We searched among 14 crystals that contain tin for one with a c-axis lattice thermal conductivity at 300 K of 7.5 W/(m K), within 0.6 W/(m K), calculating the c-axis lattice thermal conductivity at 300 K of one candidate at a time with PBEsol in VASP.

The table below lists the transverse speed of sound of each candidate, taken from earlier calculations.

| candidate | structure | transverse speed of sound (km/s) |
|---|---|---|
| Ba2TiSnO6 | P4mm | 3.8 |
| CdAg2SnTe4 | I-42m | 1.5 |
| CdSnO3 | R-3 | 2.5 |
| LiSnBO4 | I-4 | 3.1 |
| Ba3HfSn2O9 | P-3m1 | 3.6 |
| Si7Sn | P-4m2 | 4.2 |
| ZnSnAs2 | P-4m2 | 2.4 |
| CaSnB2O6 | R-3 | 3.8 |
| SnS2 | I-42d | 1.4 |
| Si7Sn | I-42m | 4.2 |
| MgSnB2O6 | R-3 | 4.3 |
| RbSnAs | P6_3mc | 1.9 |
| ZnSnSb2 | I-42d | 2.0 |
| MgSnO3 | R-3 | 3.8 |

For crystals that contain tin, earlier results indicated that a higher transverse speed of sound mostly went with a higher c-axis lattice thermal conductivity at 300 K. We used this to choose among the candidates.

The first candidate was MgSnO3, whose c-axis lattice thermal conductivity at 300 K came out as 12.7 W/(m K). The last value exceeded the target, so LiSnBO4, with its lower transverse speed of sound of 3.1 km/s, was calculated next, giving 7.7 W/(m K). The value was close enough to 7.5 W/(m K), and the search stopped with this crystal.